Which share of Si replaced by Ge gives Si (diamond) a Debye temperature of 402.06 K, within 10.00 K? Runs with PBEsol in GPAW 26.7.0 settle it. No setting other than 0, 37.5, 62.5, 75 and 100 % can be run.

A first calculation at 0 % yields 623.18 K. The first run used an end setting of the range and its result was too high, so only settings on one side remain. The next is 37.5 %, which gives 480.81 K. The linear estimate from the last two runs is about 58 %, so the next run is at 62.5 %, the closest available setting: 420.60 K. A straight line through the last two runs reaches the target near 70 %. The nearest available setting is 75 %, which gives 395.46 K. That meets the target 402.06 K within the tolerance. Search complete after four runs.